This search looks for the pressure that gives SnTeSe (P6_3mc) a volume per atom of 25.965 Å³, within 0.030 Å³. Each run is a calculation with LDA in VASP 6.6.1. The calculations could be run only at 0, 0.5, 1 and 1.5 GPa.

The first run, at 0 GPa, gives 26.644 Å³. So far the value is too high. Physics tells us that pressure lowers the volume per atom. That points the search toward 1 GPa. The run there gives 26.184 Å³. A straight line through the last two runs reaches the target at about 1.48 GPa. The nearest available setting is 1.5 GPa, which gives 25.969 Å³. It lies within the tolerance of the target. No further run is needed.

Here are all the runs, in the order they were carried out.

| pressure (GPa) | volume per atom (Å³) |
|---|---|
| 0 | 26.644 |
| 1 | 26.184 |
| 1.5 | 25.969 |